Which of the crystals that contain niobium had the wanted formation energy

Among 13 crystals that contain niobium, one was sought with a formation energy of −0.4934 eV/atom, within 0.1000 eV/atom. The SevenNet-0 calculations, run in SevenNet, took one candidate at a time. For each candidate, the mean atomic mass was known beforehand:

```
candidate,structure,mean atomic mass (u)
ZrNb3O8,P2/m,41.49
NbW,Cmmm,138.37
Sr4Hf3NbO12,P-1,58.54
Nb2CuRu,Cmmm,87.61
TaNb2VN4,P4/mmm,59.22
Nb2AlC,P6_3/mmc,56.20
Nb2Se5,I4/mmm,82.95
Nb3W3C2N4,Cm,75.86
TaNbH2O6,R3,37.19
ZrHfNb2O8,P-4m2,48.63
TaNb3Mo2,P-3m1,108.59
NbMoSiC,P3m1,57.24
Zr3TiNb2N6,C2/m,49.28
```

Among crystals that contain niobium, a higher mean atomic mass had mostly gone together with a higher formation energy in earlier results. The search made use of this.

1. The first candidate was NbMoSiC, with a formation energy of −0.3283 eV/atom.
2. Since the value was above the target, Nb2AlC was tried next, with a lower mean atomic mass of 56.20 u. The result was −0.5563 eV/atom.

That was close enough to −0.4934 eV/atom, so this crystal was the one the search had been looking for. It took two runs.